Looking through crystals of space group I4/mcm for the right mean nearest-neighbour distance

I went looking among 14 crystals of space group I4/mcm for one with a mean nearest-neighbour distance of 2.11 Å (tolerance 0.03 Å), running UPET 0.3.1 with PET-OMat-S on one candidate after another.

For guidance I used the known mean atomic mass of each candidate, given in this table.

\begin{tabular}{lr}
\hline
candidate & mean atomic mass (u) \\
\hline
Mn2P & 46.9 \\
Ti2Ni & 51.5 \\
Y5Ni2Bi & 96.4 \\
SrZrO3 & 45.4 \\
MgPbS2 & 73.9 \\
PtPb2 & 203.2 \\
CuPt2 & 151.2 \\
Ni2B & 42.7 \\
Co2Rh & 73.6 \\
Ta2Co & 140.3 \\
MgZrO3 & 32.7 \\
TaSn2 & 139.5 \\
Mo5SiB2 & 66.2 \\
CuSi2 & 39.9 \\
\hline
\end{tabular}

I chose with one rule in mind: for crystals of space group I4/mcm, earlier results show the mean atomic mass and the mean nearest-neighbour distance mostly rise together, so a higher mean atomic mass points to a larger mean nearest-neighbour distance.

I began with SrZrO3 and found a mean nearest-neighbour distance of 2.21 Å.

That was too high. I tried MgZrO3 next, with a mean atomic mass of 32.7 u, which is lower, and found 2.12 Å.

So this is the crystal I was looking for, and I stopped after two runs.